At which biaxial strain in the (001) plane does the mean nearest-neighbour distance of Ti3NbC4 (Pmmm) reach 2.1416 Å, within 0.0030 Å? We answer this with PET-OMAD-S calculations in UPET 0.3.1. We can run the calculations only at -2.4, -1.2, 0, +1.2 and +2.4 %.

We begin with 0 %, which gives 2.1524 Å. With the value too high, we turn to -1.2 %, because stretching a crystal usually moves its atoms apart. This run gives 2.1398 Å. With this result inside the tolerance, the search is complete. To hit 2.1416 Å exactly, interpolation between the runs points to about -1.03 %.